Search over pressure for B2AsN (P-4m2). Target volume per atom: 9.326 Å³ ± 0.030 Å³. Method GFN1-xTB, program tblite. Runs are possible only at 0, 2, 4 and 8 GPa.

First run at 2 GPa gives 9.478 Å³. Current result: too high. Because pressure lowers the volume per atom, 4 GPa is the setting to try next. The run gives 9.396 Å³. The step went the right way but too little. At 8 GPa the result is 9.245 Å³. The target of 9.326 Å³ is bracketed by the neighbouring settings 4 GPa and 8 GPa, yet both results miss the tolerance. The nearer one is 4 GPa, giving 9.396 Å³. A straight line between them reaches 9.326 Å³ at about 5.9 GPa. No available setting meets the target.